Target: a volume per atom of 13.48 Å³ for MgZn3O4 (Amm2), within 0.20 Å³. The setting varied is share of Zn replaced by Cd, and the volume per atom is calculated with PBEsol using VASP 6.6.1. Only the following settings can be checked: 0, 33.3, 66.7 and 100 %.

The first run, at 100 %, gives 15.76 Å³. The first run used the setting at one end of the range, and its value came out too high. Only settings on one side remain, so 33.3 % is next. It gives 13.46 Å³. That is within tolerance of the target, so the search stops here. For reference, interpolation gives about 33.9 % as the setting for exactly 13.48 Å³.